The target was a maximum atomic spin moment of 0.687 μB, within 0.100 μB. The candidates were 11 films with (001) faces. I calculated one at a time, with PBEsol in SIESTA 5.4.2. Before these runs, the structures were relaxed with a different method, PBE.

The table lists the density of states near the Fermi level of every candidate. These values come from earlier calculations.

```
candidate,crystal structure,film,DOS within 0.2 eV of the Fermi level (states/eV per atom)
CrMoSiGe(001),P2_1,4.8 Å,0.72
AlCo2Ni2Pt(001),–,"13 Å, Al at the surface",1.16
FeGe(001),P2_13,7.0 Å,0.80
Ni(001),fcc,7.0 Å,1.87
Mn3Cu2O5(001),–,"11 Å, Cu at the surface",0.40
Fe2CuAuBi2(001),P-4m2,15.2 Å,1.05
Fe2N(001),Pbcn,9.5 Å,0.97
MnO(001),–,"11 Å, Mn at the surface",0.33
Co2Ni2AuPt(001),–,"13 Å, Au at the surface",1.31
CoSe2(001),Pa-3,8.8 Å,0.52
MnCu5(001),P2/m,6.3 Å,0.46
```

The choice follows a trend seen for films with (001) faces: where the density of states near the Fermi level is higher, the maximum atomic spin moment is mostly smaller.

1. I started with MnO(001), which gave 4.573 μB.
2. That is too high, so I picked a crystal with a higher density of states near the Fermi level: Ni(001), at 1.87 states/eV per atom. It gave 0.721 μB.

That matches 0.687 μB within the tolerance. This is the one. It took two runs.